Finding the thickness of a hydrogen-capped film with (110) faces at which Ge (diamond) reaches a target electron affinity

For Ge (diamond), we look for the thickness of a hydrogen-capped film with (110) faces that gives an electron affinity of 3.501 eV within 0.030 eV. Each run is a calculation with PBEsol in GPAW. The setup permits calculations at 4, 6, 8 and 10.1 Å, and no other values can be chosen.

At 4 Å, the calculation yields 3.095 eV.

An extreme setting was tried first. Its result falls short of the target, which leaves settings on one side only. Next: 8 Å, with 3.517 eV.

With this value the target of 3.501 eV is met within the tolerance, and the search is finished.